# Finding the biaxial strain in the (10-10) plane that gives GaN (wurtzite) a chosen band gap

For GaN (wurtzite), we search for the biaxial strain in the (10-10) plane that brings the band gap to 3.549 eV, allowing a deviation of 0.030 eV. All runs use PBE0 in the unnamed plane-wave code. Only the following settings are available for runs: 0, +1, +2 and +3 %.

At 0 %, the starting point, the result is 3.924 eV. The result at the extreme setting exceeds the target, which leaves settings on a single side. Of these, +2 % is the next to run, and it returns 3.559 eV. This result is close enough to the target of 3.549 eV, and we stop here after two runs.